Which of the films with (100) faces meets a target ionisation energy

Among 8 films with (100) faces, one with an ionisation energy of 4.266 eV, within 0.090 eV, is sought. Each candidate gets a separate PBEsol calculation in the unnamed plane-wave code. Earlier calculations give the band gap of each candidate:

```
candidate,crystal structure,film,band gap (eV)
Rb2SiI5Br(100),I4mm,11.8 Å,0.356
Si3Sn(100),C2/m,"9.9 Å, H-capped",0.897
Zn4BeTe2Se3(100),Imm2,4.0 Å,2.089
MgTaNbO6(100),P-42_1m,9.5 Å,2.877
InTlS2(100),I4/mcm,11.6 Å,0.949
GeSn4Te5(100),I4,4.9 Å,0.230
YTaO4(100),P2_1,10.2 Å,3.013
SiO2(100),P4_32_12,12.6 Å,2.497
```

In earlier results for films with (100) faces, those with a larger band gap mostly have a higher ionisation energy. The choice of candidate follows this trend.

The search starts with Si3Sn(100), which gives 4.672 eV. This is too high, so the next candidate has a smaller band gap: Rb2SiI5Br(100), at 0.356 eV. It gives 5.563 eV. Against the rule of thumb, Rb2SiI5Br(100) lands further from the target. The band gap alone does not decide the outcome, and the search continues. A smaller band gap should lower the result, so GeSn4Te5(100) (0.230 eV) follows and gives 4.284 eV. With this result, the crystal sought is found after three runs.